Search over pressure for a target mean nearest-neighbour distance of LaYMgO4 (I4mm)

At which pressure does LaYMgO4 (I4mm) reach a mean nearest-neighbour distance of 2.055 Å, within 0.001 Å? This is determined by calculations with r2SCAN in VASP 6.6.1. Calculations are available only at 0, 2, 4 and 6 GPa.

Run 1: 4 GPa, result 2.061 Å.

Value so far: too high. Physically, pressure usually brings the atoms closer together. The search therefore moves to 6 GPa, with the result 2.055 Å. With 2.055 Å at 6 GPa, the target of 2.055 Å is met after two runs.